Among 13 films that contain ruthenium, we look for one with a net spin moment per atom of 0.20 μB, within 0.05 μB, calculating the net spin moment per atom with r2SCAN in the unnamed plane-wave code for one candidate at a time. We used structures that had previously been relaxed with PBEsol.

The following table collects the density of states near the Fermi level for each candidate, as obtained in earlier calculations.

| candidate | crystal structure | film | DOS within 0.2 eV of the Fermi level (states/eV per atom) |
|---|---|---|---|
| Th2Co3RuAs4(100) | – | 8 Å, Ru at the surface | 0.54 |
| CoRh2Ru(001) | – | 8 Å, Ru at the surface | 1.32 |
| Al6CoNiRu4(010) | Cmmm | 18.5 Å | 0.47 |
| Co2RhRu2(11-20) | R3m | 5.2 Å | 1.28 |
| CoRuSi2(001) | P2_1 | 13.7 Å | 0.32 |
| Ni5Pd3Ru2(110) | – | 9 Å, Ru at the surface | 0.98 |
| Al6Co4Ni5Ru5(110) | – | 10 Å, Co at the surface | 0.59 |
| Mn2PtRuP2(100) | Pmn2_1 | 7.3 Å | 0.56 |
| Co3Ru4(11-20) | R-3m | 5.2 Å | 1.13 |
| Mn5Fe3Ru2B10(100) | – | 7 Å, Ru at the surface | 0.39 |
| CaRuO3(100) | Pnma | 8.3 Å | 0.20 |
| Ta2CoRu(110) | P4/mmm | 6.4 Å | 0.63 |
| AlCoRu(001) | – | 8 Å, Ru at the surface | 0.72 |

In earlier results for films that contain ruthenium, candidates with a higher density of states near the Fermi level mostly also had a larger net spin moment per atom, so we let the density of states near the Fermi level steer the search. We begin with Ni5Pd3Ru2(110), whose net spin moment per atom comes out at 0.98 μB. This is too high, so we turn to a crystal with a lower density of states near the Fermi level: CoRuSi2(001), whose density of states near the Fermi level is 0.32 states/eV per atom. It gives 0.16 μB. This is within the tolerance of the target value, so this crystal is the one we were looking for, found after two runs.